Searching elemental crystals for a chosen minimum optical phonon frequency

One by one, 11 elemental crystals are calculated with GFN1-xTB in tblite 0.8.0, with the goal of finding a minimum optical phonon frequency of 151.0 cm⁻¹ within 30.0 cm⁻¹.

The volume per atom of every candidate is already known from earlier calculations and is collected below.

<table>
<tr><th>candidate</th><th>structure</th><th>volume per atom (Å³)</th></tr>
<tr><td>Ti</td><td>hcp</td><td>18.298</td></tr>
<tr><td>C</td><td>Fmmm</td><td>8.594</td></tr>
<tr><td>C</td><td>I4/mmm</td><td>5.858</td></tr>
<tr><td>Ge</td><td>P4_32_12</td><td>22.370</td></tr>
<tr><td>Rh</td><td>P6_3/mmc</td><td>14.320</td></tr>
<tr><td>C</td><td>Ia-3</td><td>5.397</td></tr>
<tr><td>C</td><td>R-3</td><td>5.413</td></tr>
<tr><td>C</td><td>Cmcm</td><td>6.023</td></tr>
<tr><td>Ru</td><td>P6_3/mmc</td><td>14.102</td></tr>
<tr><td>Ru</td><td>hcp</td><td>14.055</td></tr>
<tr><td>C</td><td>R-3m</td><td>8.606</td></tr>
</table>

Earlier results give a useful pointer here: among elemental crystals, those with a larger volume per atom tend, in most cases, to have a lower minimum optical phonon frequency.

1. The search starts with Rh, whose minimum optical phonon frequency is found to be 65.0 cm⁻¹.
2. That falls short of the target, which points to a smaller volume per atom. The next candidate is Ru (hcp) (14.055 Å³), and it yields 157.9 cm⁻¹.

The search thus ends with this crystal, which matches the target of 151.0 cm⁻¹ within the tolerance. In total it took two runs.